Search among crystals of space group I-42m that contain oxygen for a given lattice parameter a

15 crystals of space group I-42m that contain oxygen. Looking for a lattice parameter a of 5.3706 Å (within 0.0200 Å). One calculation per candidate, LDA in VASP. Candidates and their mean atomic mass, known in advance:

\begin{tabular}{lr}
\hline
candidate & mean atomic mass (u) \\
\hline
ScAl2BiO6 & 40.39 \\
Rb3TaO8 & 47.11 \\
BaEuTi2O6 & 48.10 \\
SrCaRu2O6 & 42.58 \\
Fe2SiO4 & 29.11 \\
Cu2SiO4 & 31.31 \\
YScAl2O6 & 28.38 \\
Mn2SiO4 & 28.85 \\
SrCaTi2O6 & 31.94 \\
BaCaTi2O6 & 36.91 \\
Co2SiO4 & 29.99 \\
EuTi2PbO6 & 55.09 \\
CaTi2PbO6 & 43.90 \\
LaLuAl2O6 & 46.38 \\
LuYAl2O6 & 41.38 \\
\hline
\end{tabular}

Among crystals of space group I-42m that contain oxygen, earlier results link a higher mean atomic mass to a larger lattice parameter a in most cases. The choice follows this. First candidate: Cu2SiO4. Lattice parameter a: 5.0833 Å. This is below the target, so a crystal with a higher mean atomic mass is next: BaCaTi2O6, with 36.91 u. It gives 5.4532 Å. The value is too high. With a lower mean atomic mass of 31.94 u, SrCaTi2O6 is next and gives 5.3566 Å. The crystal we looked for is found. The search ends.